Which of 11 phosphorus-doped crystals has a substitution energy of 0.9 eV, within 0.1 eV? Candidates are calculated one at a time with PET-OMat-S+D3(BJ) using UPET. For reference, the table gives the change in volume per atom of all candidates. The numbers are from earlier calculations.

```
candidate    crystal structure                                                               defect  change in volume (%)
MoSeS                   P6_3mc  P-doped, +1.5% biaxial strain in the (0001) plane, cell of 24 atoms                -0.661
Si5SnC6                     Cm                                            P-doped, cell of 24 atoms                 4.657
Zn2In2S5                   R3m                                            P-doped, cell of 36 atoms                 0.117
MgZnSe2                   P3m1                                            P-doped, cell of 36 atoms                -0.243
Mg8SiGe3                 Pm-3m                                            P-doped, cell of 24 atoms                -1.586
HfSeS                     P3m1  P-doped, +1.5% biaxial strain in the (0001) plane, cell of 27 atoms                -0.064
BiSbSe2I2               Pmn2_1                                            P-doped, cell of 24 atoms                -1.225
Al2In2Sb3As                 Pm                                            P-doped, cell of 32 atoms                -0.708
WSeS                     P-6m2                                            P-doped, cell of 36 atoms                -0.218
K3SbSe4                    R3c                                            P-doped, cell of 32 atoms                -0.327
Sb4Te3Se3                   Pm                                            P-doped, cell of 40 atoms                -1.554
```

Earlier results for phosphorus-doped crystals show a trend. Those with a larger change in volume per atom mostly have a higher substitution energy. This trend guides the choice of candidates.

The first candidate is P-doped K3SbSe4. Its substitution energy comes out as 2.4 eV. The value exceeds the target. The search moves to a smaller change in volume per atom. P-doped Sb4Te3Se3 has -1.554 % and gives 0.8 eV. The value for P-doped Sb4Te3Se3, 0.8 eV, is within the tolerance. The search is complete.